## Finding the biaxial strain in its plane that gives GeBi2Te4 (single layer) its target mean nearest-neighbour distance

This search fixes the biaxial strain in its plane for which GeBi2Te4 (single layer) reaches a mean nearest-neighbour distance of 3.045 Å, give or take 0.001 Å. Calculations: PBE, VASP. The setup allows runs at -0.5, 0, +0.5 and +1 % and at no other settings.

Starting point 0 %. Result: 3.040 Å. So far the value is too low, and stretching a crystal usually moves its atoms apart. This points to +1 % as the next setting. It gives 3.050 Å. A straight line through the last two runs reaches the target at about +0.50 %. The nearest available setting is +0.5 %, and it gives 3.045 Å. The result falls within the tolerance, and the search ends.